For WSi2 (I4/mmm), the biaxial strain in the (110) plane is varied until the calculated density equals 9.28 g/cm³ within 0.05 g/cm³. All runs use optB88-vdW in CP2K 2026.2. Calculations are available only at the settings -3, -1.5, 0, +1.5 and +3 %.

At -3 %, the first calculation yields 10.11 g/cm³. The value so far is too high. Since stretching a crystal usually lowers its density, the next run used 0 %, which gave 9.61 g/cm³.

From the last two runs, a linear estimate puts the target at roughly +2.0 %. At +1.5 %, the nearest setting available, the result is 9.38 g/cm³. The last step went in the right direction but not far enough, so the next run is made further on, at +3 %. It gives 9.15 g/cm³. No available setting meets the tolerance. The settings +1.5 % and +3 % are neighbours, and the target of 9.28 g/cm³ lies between their results, but neither result is close enough. The closer of the two is +1.5 %, with 9.38 g/cm³. A straight line between the two results reaches the target at about +2.2 %.

All of the runs described so far are collected in the following table in the order in which they were made.

| strain (%) | density (g/cm³) |
|---|---|
| -3 | 10.11 |
| 0 | 9.61 |
| 1.5 | 9.38 |
| 3 | 9.15 |